The aim is to find the share of Al replaced by In at which GaAlN2 (P3m1) has a lattice parameter a of 3.169 Å to within 0.010 Å, using r2SCAN in the unnamed plane-wave code. Calculations can only be run at the following settings: 0, 33.3, 66.7 and 100 %.

We started at 100 %, which gives 3.359 Å. Starting from an extreme setting gave a value above the target. That leaves only the settings on one side, and 66.7 % comes next, at 3.291 Å. Linearly, the target should lie near 7 %. The closest setting available is 0 %, and it gives 3.143 Å. Between 0 % and 66.7 % the target must be crossed, so 33.3 % comes next. It gives 3.216 Å. Neither 0 % nor 33.3 % gets within the tolerance of the target, although 3.169 Å lies between their results and the two settings are neighbours. The nearer is 0 %, giving 3.143 Å. Interpolating linearly gives about 12 %.